# Selecting from sheets that contain chlorine by ionisation energy

Which of 15 sheets that contain chlorine has an ionisation energy of 7.64 eV within 0.09 eV? The ionisation energy is calculated with HSE06 in VASP, one candidate at a time. Prior to these calculations, the structures were relaxed with PBE+D3(BJ).

From earlier calculations, the candidates have the following band gaps.

```
candidate                            form  band gap (eV)
InClO                            2 layers          3.994
YScCl6                       single layer          5.747
MgCdBr2Cl2                   single layer          4.922
Mg2BrCl3                         2 layers          6.762
AlCl3                            3 layers          6.692
MgZnCl4                          3 layers          5.917
MgCdCl4                          2 layers          5.564
Bi2PICl2                         2 layers          1.608
LiBiCl4                          2 layers          3.798
Bi4BrCl3O4                   single layer          3.623
ZrNCl                        single layer          2.939
InAgCl4                          2 layers          3.378
HfTiN2Cl2                    single layer          2.199
CuCl                             3 layers          3.782
CdCl2       parallel, Cl over a deeper Cl          5.171
```

Earlier results for sheets that contain chlorine show that those with a larger band gap mostly have a higher ionisation energy, which guides the choice.

The search begins with MgCdBr2Cl2, with an ionisation energy of 8.12 eV. A smaller band gap should lower the result, so InClO (3.994 eV) is calculated next, giving 8.72 eV. Contrary to the rule of thumb, the result moved away from the target with InClO. Factors other than the band gap play a role, and we go on. Since the result is too high, we turn to a smaller band gap and take HfTiN2Cl2 (2.199 eV). It gives 6.99 eV. A straight line through the last two points gives a band gap of about 2.873 eV. We take ZrNCl, whose band gap of 2.939 eV is nearest among those left, and obtain 7.34 eV. Linearly, the last two results point to a band gap of about 3.573 eV. Among the remaining candidates, Bi4BrCl3O4 (3.623 eV) is closest. It gives 8.12 eV. From the last two results, a straight line suggests a band gap of about 3.202 eV. InAgCl4, with 3.378 eV, is nearest among the rest and gives 7.67 eV. This crystal matches the target of 7.64 eV within tolerance and is the one sought, found after six runs.